Search among crystals of space group P-31m for a target lattice parameter a

The question is which of 8 crystals of space group P-31m has a lattice parameter a of 4.852 Å, within 0.090 Å. The lattice parameter a is calculated for one candidate at a time with SCAN+rVV10 in VASP 6.6.1.

The candidates are listed with their known mean atomic mass.

```
candidate  mean atomic mass (u)
ScSiS3                    33.84
Li2HfF6                   34.04
GaGeTe3                  105.03
Li2NbF6                   24.53
ScSiSe3                   61.99
SrBi2O6                   66.84
InGeTe3                  114.05
ScSiTe3                   91.17
```

Earlier results for crystals of space group P-31m show that those with a higher mean atomic mass mostly have a larger lattice parameter a. This was used to guide the choice of candidates. GaGeTe3 is calculated first, and its lattice parameter a comes out as 6.945 Å. The result is above the target. Li2NbF6, whose mean atomic mass is lower (24.53 u), is calculated next, and 4.853 Å is obtained. This crystal matches the target of 4.852 Å within the tolerance and is taken as the result of the search.